Finding the biaxial strain in the (001) plane that gives Cd6Te3SeS2 (Cm) a chosen minimum direct gap

Which biaxial strain in the (001) plane gives Cd6Te3SeS2 (Cm) a minimum direct gap of 0.400 eV, within 0.004 eV? Calculations with LDA, carried out in VASP, settle this. Runs can be carried out at -2, -1, 0, +1 and +2 %, and at no other setting.

The search begins at -1 %, which yields 0.370 eV. The value so far falls short of the target. To find the direction, a second run is made at +1 %, which gives 0.412 eV. A linear estimate based on the two most recent runs gives about +0.4 %. The nearest setting available is 0 %, and the result there is 0.393 eV. Between 0 % and +1 % there is no further setting to try. The target of 0.400 eV lies between their results, yet both miss the tolerance. The nearer result, 0.393 eV, belongs to 0 %. A linear estimate puts the crossing at about +0.4 %.